**Adjustment of share of S replaced by Se to reach the required mean nearest-neighbour distance of TaS2 (single layer)**

The task was to find the share of S replaced by Se at which the mean nearest-neighbour distance of TaS2 (single layer) reached 2.6176 Å, within 0.0070 Å. This was determined with PET-OMat-S calculations in UPET. The available runs covered 0, 25, 62.5, 75 and 100 %, and nothing in between or beyond.

Run one was done at 25 % and gave 2.4997 Å. Too low. A further run at 75 % was made to establish the direction and returned 2.5369 Å. The step had not gone far enough. Going on to 100 % gave 2.6145 Å. That value lay within the tolerance, and the search was closed.